Using mBJ in VASP, the effective electron mass of 10 crystals that contain indium is calculated one candidate at a time until one lies within 0.02 mₑ of 0.47 mₑ. Before these calculations, all structures had been relaxed with r2SCAN. The following table gives each candidate with its minimum direct gap, taken from earlier calculations.

```
candidate          minimum direct gap (eV)
AlGaIn2S5O (Cm)                      1.801
In4AgAu3O8 (Imm2)                    0.736
AlInCdTe2S2 (C2)                     2.042
LaYIn2O6 (P3m1)                      3.073
AlIn2P3 (Imm2)                       2.199
AlIn3N4 (Pm)                         1.380
AlIn2As3 (Imm2)                      1.183
GaIn4Sb5 (I-4)                       0.370
InB5N6 (Cm)                          1.505
AlIn2Sb3 (Imm2)                      0.824
```

For crystals that contain indium, earlier results indicate that the effective electron mass is mostly larger where the minimum direct gap is larger. The choice of candidates follows this.

The search begins with AlInCdTe2S2. Its effective electron mass is 0.27 mₑ.

Being below the target, this calls for a larger minimum direct gap. LaYIn2O6, at 3.073 eV, gives 0.48 mₑ.

With a result inside the tolerance, this is the crystal sought, found after two runs.